## Adjustment of the volume per atom of MgZn2O3 (Imm2) by variation of strain along [001] under uniaxial stress

The target is a volume per atom of 11.823 Å³ ± 0.004 Å³ for MgZn2O3 (Imm2). The strain along [001] under uniaxial stress is varied, and each setting is evaluated with PBEsol in VASP 6.6.1. Runs can be carried out at -2.4, -1.2, 0, +1.2 and +2.4 % and at no other settings.

Starting at 0 % gave 11.845 Å³. Because stretching a crystal usually gives it more volume, a result that is too high indicates on which side the next setting lies. −1.2 % was therefore run, giving 11.823 Å³. The target of 11.823 Å³ is thereby met within the tolerance, and the search was stopped.